### Finding the biaxial strain in the (001) plane that gives MnSiO4 (Cmmm) a target volume per atom

The aim was a volume per atom of 8.697 Å³ for MnSiO4 (Cmmm), to within 0.009 Å³, by adjusting the biaxial strain in the (001) plane. The calculations used PBE in VASP. Runs are possible at -0.5, 0, +0.5 and +1 % and at no other settings.

At +1 %, the calculation gives 8.880 Å³. Because stretching a crystal usually gives it more volume, and the current value is too high, the appropriate next step is 0 %. The run there gives 8.755 Å³. Drawing a straight line through the two most recent points puts the target near −0.46 %, so the next run is at −0.5 %, the closest setting available, and it yields 8.693 Å³. This agrees with 8.697 Å³ within the tolerance, so no further runs are needed.

All of the runs discussed so far are collected in the following table, in the sequence in which they were performed.

| strain (%) | volume per atom (Å³) |
|---|---|
| 1 | 8.880 |
| 0 | 8.755 |
| −0.5 | 8.693 |